Screening crystals that contain gallium for a target band gap

To find which of 13 crystals that contain gallium has a band gap of 1.841 eV within 0.070 eV, I calculated the band gap for one candidate at a time with SCAN in VASP. Before these calculations, the structures had been relaxed with a different method, PBE.

The table below gives the known mean atomic mass of each candidate.

\begin{tabular}{lrr}
\hline
candidate & structure & mean atomic mass (u) \\
\hline
Mn6GaSn & P-6m2 & 65 \\
GaAlP2 & F-43m & 40 \\
Y3Sc3GaN7 & R3m & 41 \\
Ga2Hg3Pt3 & Pm & 166 \\
Al3GaS6 & R3 & 34 \\
YSc2GaN4 & R3m & 38 \\
ScTaGa2Si2 & C2 & 70 \\
Al3Ga2AsP4 & R3m & 42 \\
Ga2AsN & P3m1 & 57 \\
Sc4GaN5 & I4/mmm & 32 \\
Ga5Sb2As3 & Cm & 82 \\
Y3GaN4 & P3m1 & 49 \\
Ga3InSb4 & Pmm2 & 101 \\
\hline
\end{tabular}

Looking at earlier results for crystals that contain gallium, the ones with a higher mean atomic mass mostly show a smaller band gap, so the mean atomic mass serves as a guide in the choice.

Starting with Mn6GaSn, the result is 0.000 eV.

Too low. A lower mean atomic mass should help, so Al3GaS6 is next, with a mean atomic mass of 34 u, and it gives 2.208 eV.

To bring the value down, the next candidate needs a higher mean atomic mass. That is Y3GaN4, with 49 u, which gives 1.018 eV.

We are below the target, so I chose GaAlP2, which has a lower mean atomic mass (40 u). The calculation gives 1.855 eV.

So this crystal is the one, found after four runs.